This search looks for the pressure that gives Na2Li2TeSe3 (P3m1) a mean nearest-neighbour distance of 2.6919 Å, within 0.0020 Å. Each run is a calculation with PBEsol in GPAW 26.7.0. The calculations could be run only at 0, 0.5, 1 and 1.5 GPa.

The search begins at 1 GPa, which gives 2.6966 Å.

The value stands too high at this point. Because pressure usually brings the atoms closer together, the right move is clear. The search goes to 1.5 GPa. There it finds 2.6881 Å.

The search ends without a match. Settings 1 GPa and 1.5 GPa are neighbours, and the target of 2.6919 Å lies between their results. Neither result is within the tolerance, though. The closer of the two is 1.5 GPa, at 2.6881 Å. A straight line between them would reach the target at about 1.28 GPa.